To find the biaxial strain in the (010) plane that gives ZnCdSeS (Cm) a band gap of 1.734 eV within 0.030 eV, I ran HSE06@PBE calculations in GPAW 26.7.0. The structures used here were relaxed beforehand with PBE. We can only run the calculations at -3, -1.5, 0, +1.5 and +3 %.

At -3 %, the first run gives 2.073 eV. With the first run at the limit of the range giving a value that was too high, every remaining setting lies on one side of it. Next in line was -1.5 %, which gave 2.049 eV. The last step went the right way but not far enough, so the next run is at 0 %, further on. It gives 1.904 eV. Drawing a straight line through the last two results puts the target near +1.8 %. I ran the nearest setting, +1.5 %, and got 1.728 eV. The result is within the tolerance. The search is finished after four runs.

The runs above, in the order they were done:

```
strain (%)	band gap (eV)
-3	2.073
-1.5	2.049
0	1.904
1.5	1.728
```